**Pressure as a route to a target lattice parameter a in Zr2Ni (I4/mcm)**

Task: find the pressure that gives Zr2Ni (I4/mcm) a lattice parameter a of 6.33 Å, within 0.01 Å. The answer comes from EAM calculations done in LAMMPS. A run can be set up at 0, 1.5, 3 and 6 GPa, but not at any other setting.

The first setting is 0 GPa, and it gives 6.42 Å. The current result is too high, and pressure usually shortens the lattice parameters. The search therefore continues with 3 GPa, which gives 6.37 Å. By a linear estimate from the last two runs, the target lies at about 5.4 GPa. The next run uses the nearest setting, 6 GPa, and gives 6.33 Å. This is within the tolerance. The search is complete.